Calculations with HSEsol in VASP are made one candidate at a time to find which of 13 crystals that contain lithium has a band gap of 6.2 eV, within 0.2 eV. Prior to these calculations, the structures were relaxed with PBEsol.

Each candidate is listed below with its mean atomic mass, which is already known.

```
candidate	structure	mean atomic mass (u)
LiAl5O8	Pmna	19
LiGaSe2	I-42d	59
Li2ZnGe	F-43m	38
BaLi2MgAsPO8	P3	29
LiTi2N3	Cmcm	24
LiCdBi	half-Heusler	109
LiZnPTe2Se2	C2	74
Li4ZrTiO6	C2	22
LiAlO2	P4_12_12	16
LiTa3O8	Pmmn	56
NaLiTaNbO6	R3	40
SrLi4N2	I4_1/amd	20
Li2Se	antifluorite	31
```

As a guide, earlier data on crystals that contain lithium show that the band gap is mostly smaller for those whose mean atomic mass is higher.

For Li2ZnGe, the first candidate, the band gap comes out as 0.4 eV. With the result too low, the search turns to a lower mean atomic mass. LiAlO2, with 16 u, gives 6.4 eV. The search ends here, since this crystal meets the target within the tolerance.